Biaxial strain in the (001) plane as a route to a target band gap in SiGeSn2O8 (Pm)

This search looks for the biaxial strain in the (001) plane at which the band gap of SiGeSn2O8 (Pm) equals 3.426 eV, to within 0.020 eV. All runs are done with HSE06@PBE in GPAW. The crystal structures were relaxed beforehand with PBEsol. Runs can only be done at -1.5, -0.75, 0, +0.75 and +1.5 %.

The first run, at 0 %, gives 3.344 eV. That is too low. One run does not show which way to go, so a second run is made at −1.5 %. It gives 3.533 eV.

A linear estimate from the last two runs points to about −0.65 %. The closest setting on offer is −0.75 %. It gives 3.434 eV. This is within the tolerance, and the search ends after three runs.